# A target maximum atomic spin moment among crystals that contain neodymium

Here we have 11 crystals that contain neodymium, and we want the one whose maximum atomic spin moment is 3.32 μB, give or take 0.03 μB. The maximum atomic spin moment of each candidate gets calculated with r2SCAN in the unnamed code, one after the other.

Here is the volume per atom for every candidate, taken from earlier calculations:

```
candidate   structure  volume per atom (Å³)
NdB6            Pm-3m                 10.10
Nd2CuO4        I4/mmm                 13.17
NdAgO2       I4_1/amd                 15.72
LaNdS2         P4/mmm                 24.92
NdGa3      Cu3Au type                 20.28
NdTe        rock salt                 33.28
Nd3Tl      Cu3Au type                 30.78
CaNdMg4         F-43m                 28.16
NdSe        rock salt                 27.21
NaNdO2       I4_1/amd                 15.08
NdS         rock salt                 24.10
```

Earlier results for crystals that contain neodymium show that those with a larger volume per atom mostly have a larger maximum atomic spin moment, so we use that to choose.

Our first calculation is for NdSe, which comes to 3.38 μB.

The value is too high. A crystal with a smaller volume per atom is taken next, LaNdS2 (24.92 Å³), and gives 3.33 μB.

So the search is over, since this crystal is the one being looked for.